The mean nearest-neighbour distance of AlIn3Sb2P2 (Amm2) should come to 2.5595 Å, within 0.0006 Å. I search over the strain along [100] under uniaxial stress, with PBEsol in VASP. I have no settings other than -2, -1, 0, +1 and +2 % to work with.

The first run, at 0 %, gives 2.5625 Å.

Current result: too high. Because stretching a crystal usually moves its atoms apart, the next setting is -1 %. It gives 2.5593 Å.

This is close enough to 2.5595 Å. The search ends after two runs.

If interpolated between runs, 2.5595 Å falls at about -0.94 %.